Using VASP with LDA, we screen 12 films with (11-20) faces one by one for a surface energy of 2.1 J/m² within 0.1 J/m².

Earlier calculations give the mean nearest-neighbour distance of each candidate:

| candidate | crystal structure | film | mean nearest-neighbour distance (Å) |
|---|---|---|---|
| MgZn4S5(11-20) | R3m | 7.6 Å | 2.2597 |
| In2CuIrSn2(11-20) | R-3m | 6.7 Å | 2.6627 |
| AlInSbN(11-20) | R3m | 7.7 Å | 2.0979 |
| GaAlN2(11-20) | P3m1 | 6.2 Å | 1.8328 |
| ZnS(11-20) | R3m | 5.6 Å | 2.2417 |
| NbN(11-20) | WC type | 7.3 Å | 2.1204 |
| LiGaO2(11-20) | R-3m | 5.8 Å | 1.8953 |
| ZnGaNiBi(11-20) | P3m1 | 6.1 Å | 2.4240 |
| AlInAsP(11-20) | R3m | 4.1 Å | 2.3706 |
| InSb(11-20) | wurtzite | 4.5 Å | 2.7494 |
| CdHgTeSe(11-20) | P3m1 | 4.4 Å | 2.5880 |
| BaSrCuBrO2(11-20) | R3m | 8.2 Å | 2.1745 |

Guided by earlier results, in which films with (11-20) faces with a larger mean nearest-neighbour distance mostly show a lower surface energy, the search proceeds accordingly.

1. The calculation begins with CdHgTeSe(11-20) and yields 0.2 J/m².
2. Since the value lies below the target, we turn to AlInSbN(11-20), whose mean nearest-neighbour distance is smaller at 2.0979 Å. It gives 0.4 J/m².
3. To raise the result, the next candidate has a smaller mean nearest-neighbour distance: GaAlN2(11-20) at 1.8328 Å, yielding 2.3 J/m².
4. The linear estimate is a mean nearest-neighbour distance of about 1.8607 Å. LiGaO2(11-20), whose mean nearest-neighbour distance is 1.8953 Å, comes nearest and gives 1.8 J/m².

The search ends without a match. The results so far and the guiding rule place the wanted mean nearest-neighbour distance between 1.8328 Å and 1.8953 Å, but no untried candidate falls in this interval. The closest result is that of GaAlN2(11-20), at 2.3 J/m².